# Tuning the maximum zone-centre phonon frequency without LO shift of InSb (zinc blende) by biaxial strain in the (001) plane

At which biaxial strain in the (001) plane does the maximum zone-centre phonon frequency without LO shift of InSb (zinc blende) reach 178.00 cm⁻¹, within 0.50 cm⁻¹? Calculations with LDA in CP2K 2026.2 answer this. Runs are available only at -1.5, 0, +1.5 and +3 %.

The run at 0 % comes first and gives 181.02 cm⁻¹. With the result too high and only one run so far, a second is made at +1.5 %: 178.16 cm⁻¹. This meets the target of 178.00 cm⁻¹ within the tolerance, and the search stops after two runs.